We sought the pressure at which the minimum direct gap of AlCuI3Br (Cm) reaches 0.87 eV, within 0.01 eV, using PBE+D3(BJ) calculations in VASP 6.6.1. The accessible settings are restricted to 0, 0.5, 1 and 1.5 GPa.

The initial run at 0 GPa resulted in 0.91 eV. Starting at the limit of the range, the first run gave too high a value. The remaining settings all lie on one side of it. Of these, 1 GPa comes next. Its run gives 0.83 eV.

The last two runs define a straight line that meets the target at roughly 0.50 GPa. The nearest setting we could use was 0.5 GPa, and it gave 0.87 eV. This meets the tolerance. In total, the search required three runs.

All runs are collected in the following table in chronological order.

| pressure (GPa) | minimum direct gap (eV) |
|---|---|
| 0 | 0.91 |
| 1 | 0.83 |
| 0.5 | 0.87 |